Which of 11 crystals that contain cobalt has a degree of spin polarisation near the Fermi level of 60.62 %, within 3.00 %? The degree of spin polarisation near the Fermi level is calculated with AM05 in Quantum ESPRESSO 7.5, one candidate at a time. These calculations start from structures that had already been relaxed with PBE.

The mean atomic mass is already known for every candidate, as listed below.

```
candidate	mean atomic mass (u)
Co3Ir (R-3m)	92
TaCoMo (P3m1)	112
Co3Pd (R-3m)	71
Fe2CoPd (P4/mmm)	69
Fe2CoNi2Pt3 (Pmm2)	109
Co6WMo (P-6m2)	79
FeCoB2 (I-4m2)	34
TaCoRe (P3m1)	142
Fe3CoB4 (Imm2)	34
Fe3Co (Cu3Au type)	57
LuCoNiO4 (R3m)	51
```

We can be guided by a trend seen before in crystals that contain cobalt: those with a higher mean atomic mass mostly have a lower degree of spin polarisation near the Fermi level.

Our first choice is Fe2CoNi2Pt3, which gives 47.60 %.

The result is below the target. The next candidate should have a lower mean atomic mass, so we take Co3Ir (92 u) and obtain 42.64 %.

The result for Co3Ir moved away from the target, against the rule of thumb. So the mean atomic mass is not all that counts, and we continue. We are below the target, so we move to Fe2CoPd, with a lower mean atomic mass of 69 u. Its result is 60.20 %.

Since this crystal meets the target, the search is finished after three runs.